Here the task is to find, among 8 films with (100) faces, a crystal whose minimum direct gap is 0.83 eV, with a tolerance of 0.10 eV. Each candidate is calculated separately with optB88-vdW, running CP2K 2026.2.

The table below lists the mean nearest-neighbour distance of every candidate, taken from earlier calculations.

\begin{tabular}{lrrr}
\hline
candidate & crystal structure & film & mean nearest-neighbour distance (Å) \\
\hline
HfSnO4(100) & Cmmm & 16.9 Å & 2.049 \\
ZrO2(100) & P4\_2/nmc & 8.9 Å & 2.074 \\
RbAuI3(100) & C2/m & 11.7 Å & 2.904 \\
TiO2(100) & I4\_1/amd & 5.7 Å & 1.869 \\
NaBF4(100) & Cmcm & 3.4 Å & 1.564 \\
Sc2GeTe2Se2(100) & Imm2 & 8.5 Å & 2.687 \\
HfNF(100) & Pmn2\_1 & 6.6 Å & 1.980 \\
SrS3(100) & Aea2 & 10.1 Å & 2.334 \\
\hline
\end{tabular}

Within films with (100) faces, earlier results point to a trend: the mean nearest-neighbour distance and the minimum direct gap mostly move in opposite directions. I choose the next candidate with this in mind.

The first candidate is HfNF(100). It gives 2.32 eV. The result is too high. The next candidate should have a larger mean nearest-neighbour distance, so I take SrS3(100), with 2.334 Å, and obtain 0.89 eV. This is close enough to the target of 0.83 eV, so I stop here with this crystal after two runs.